**Screening of crystals that contain silicon by density**

Among 11 crystals that contain silicon, a crystal with a density within 0.20 g/cm³ of 4.70 g/cm³ is sought. Each candidate is calculated in turn with r2SCAN+rVV10, using VASP 6.6.1. For all candidates, the mean atomic mass is known in advance:

```
candidate	structure	mean atomic mass (u)
ZrHfSi2	Pmmm	81.5
ZrSiGe2	P-4m2	66.1
CoNi4Si10	R-3m	38.3
LaNbSi2O8	I-4m2	34.7
W2SiC	R-3m	101.9
SiGe3	P3m1	61.5
GeSiC2	P-6m2	31.2
Si4Ge4Pb3C3	R3m	75.7
SiHCl2	P2_1/c	25.0
Si2GeC	P-6m2	35.2
Si2Ge11Sn3	Pm	75.7
```

The choice is guided by earlier results for crystals that contain silicon, in which a higher mean atomic mass mostly coincides with a higher density.

A first calculation for Si4Ge4Pb3C3 gives 6.59 g/cm³. The value is too high, so we turn to SiGe3, whose mean atomic mass is lower at 61.5 u. Its result is 4.65 g/cm³. This crystal meets the target of 4.70 g/cm³ within the tolerance, and the search stops.